Biaxial strain in the (001) plane needed for a given mean nearest-neighbour distance in W2O5 (Cmmm)

For W2O5 (Cmmm), the aim is to locate the biaxial strain in the (001) plane at which the mean nearest-neighbour distance equals 1.9138 Å within 0.0008 Å. The runs below were done with rev-vdW-DF2 in VASP. For this question the available runs cover -0.5, 0, +0.5 and +1 % only.

The first run, at -0.5 %, gives 1.9092 Å. The value so far is too low, and since stretching a crystal usually moves its atoms apart, the next setting to try is 0 %, which gives 1.9141 Å. This meets the target of 1.9138 Å within the tolerance, and the search is complete.